The strain along [100] under uniaxial stress at which V2MoO8 (Cmm2) attains a given transverse strain

Calculations with PBEsol+U in SIESTA serve to find the strain along [100] under uniaxial stress at which the transverse strain of V2MoO8 (Cmm2) equals -0.498 % within 0.060 %. Calculations are available only at -1.5, -0.75, +0.75 and +1.5 %.

A first calculation at -0.75 % gives 0.293 %. The value so far is too high. Since a crystal that is stretched in one direction usually shrinks across it, the next setting is +0.75 %, which gives -0.236 %.

A straight line through the last two runs reaches the target at about +1.49 %. The nearest available setting, +1.5 %, gives -0.475 %. This is close enough to the target, and three runs suffice.

In order of execution, the runs are as follows.

```json
[
  {"strain (%)": -0.75, "transverse strain (%)": 0.293},
  {"strain (%)": 0.75, "transverse strain (%)": -0.236},
  {"strain (%)": 1.5, "transverse strain (%)": -0.475}
]
```